Looking for the right effective electron mass among crystals that contain zinc

Which of 12 crystals that contain zinc has an effective electron mass of 0.08 mₑ, within 0.01 mₑ? To find out, we calculate the effective electron mass with PBE in SIESTA 5.4.2, one candidate at a time.

Previous calculations provide a starting point: the band gap of each candidate, shown here.

\begin{tabular}{lr}
\hline
candidate & band gap (eV) \\
\hline
HfZn2PbO6 (R3) & 1.5 \\
MgZnSe2 (P-4m2) & 1.8 \\
ZnCd3Se4 (P2\_1) & 0.8 \\
Mg2Zn2SeS3 (Cm) & 2.3 \\
ZnCd2Se2S (I-4m2) & 0.9 \\
SrZn3O4 (R-3m) & 1.5 \\
Mg2ZnSe2S (I-4m2) & 2.1 \\
ZnCd3Hg2Te6 (P3m1) & 0.3 \\
Mg3ZnSi2Ge2N8 (P1) & 2.9 \\
ZnAl3GaCdO8 (P-1) & 1.9 \\
MgZnSn2O6 (R3) & 1.8 \\
Zn4SiGe2SnN8 (P1) & 1.6 \\
\hline
\end{tabular}

Among crystals that contain zinc, a larger band gap has mostly gone together with a larger effective electron mass in earlier results. That helps decide which candidate to try.

Our first calculation, for MgZnSn2O6, gives 0.22 mₑ.

The result is above the target, so we turn to a crystal with a smaller band gap, namely ZnCd3Se4 (0.8 eV), which gives 0.08 mₑ.

With this result, the search is over: this is the crystal we wanted, found after two runs.